### Search over thickness of a film with (100) faces for a target mean nearest-neighbour distance in TaNbP2 (Imm2)

The task was to find the thickness of a film with (100) faces at which the mean nearest-neighbour distance of TaNbP2 (Imm2) reached 2.476 Å, within 0.001 Å. This was determined with PBE calculations in VASP 6.6.1. The calculations could be set up at 5, 6.7, 8.3 and 10 Å and at no other settings.

The search started at 6.7 Å, which gave 2.464 Å.

Too low. A further run at 5 Å was made to establish the direction and returned 2.458 Å.

That step was in the wrong direction. A run at 8.3 Å on the opposite side followed and returned 2.477 Å.

That value lay within the tolerance, and the search was closed.